Objective: the strain along [0001] under uniaxial stress at which Mg4Zn3O7 (R-3m) has a mean nearest-neighbour distance of 2.1092 Å, to within 0.0004 Å. Method: rigid-ion Morse as implemented in LAMMPS. Calculations are available only at the following settings: 0, +0.75, +1.5 and +2.25 %.

The search starts at 0 %, giving 2.1001 Å. It is known that stretching a crystal usually moves its atoms apart. As the value so far is too low, the search moves to +0.75 %, which gives 2.1029 Å. A linear fit to the two most recent results places the target near +2.44 %. At +2.25 %, the nearest setting available, the result is 2.1089 Å. With this result inside the tolerance, the search concludes after three runs.